# Finding the pressure at which SiC (P6_3mc) has a desired mean nearest-neighbour distance

Using SIESTA with PBE, we searched for the pressure that brought the mean nearest-neighbour distance of SiC (P6_3mc) to 1.905 Å, within a tolerance of 0.002 Å. Only the settings 0, 5, 10 and 15 GPa were available for the calculations.

A first calculation was performed at 10 GPa and yielded 1.876 Å. Because pressure usually brings the atoms closer together and the last result was too low, the search proceeded to 0 GPa. This run gave 1.904 Å. This value fell within the tolerance, so the search was concluded after two runs.